Crystals that contain oxygen: screening for a target bulk modulus

Our aim is a crystal with a bulk modulus of 187.2 GPa, within 4.0 GPa, among 13 crystals that contain oxygen. We calculate candidates one after the other with PBEsol in Quantum ESPRESSO 7.5. The table shows the formation energy of every candidate, taken from earlier calculations.

| candidate | formation energy (eV/atom) |
|---|---|
| LiTaO2 (P6_3/mmc) | −2.4797 |
| Sc2Si2O7 (C2/m) | −3.2712 |
| BaTaSbO6 (P312) | −2.4671 |
| SrTiAl2O6 (P4/mmm) | −2.7128 |
| Sr2InSbO6 (P4/mmm) | −2.1366 |
| Ba4SeO3 (Pm-3m) | −2.1623 |
| HfGeO4 (Cmmm) | −2.6164 |
| ZrTiO4 (I4_1/amd) | −3.2531 |
| KNbO3 (R3m) | −2.6083 |
| Ca4SO3 (Pm-3m) | −2.6075 |
| Sr2TiMnO6 (Fm-3m) | −2.8514 |
| MgBe3O4 (Pm) | −2.6815 |
| MgO (zinc blende) | −2.6374 |

Earlier results for crystals that contain oxygen show that those with a higher formation energy mostly have a lower bulk modulus, and this guides the choice. The first candidate is ZrTiO4, and its bulk modulus comes out at 201.0 GPa. To bring the value down, we take Sr2TiMnO6, a crystal with a higher formation energy of −2.8514 eV/atom. The result is 188.8 GPa. This is the crystal in question, and the search ends after two runs.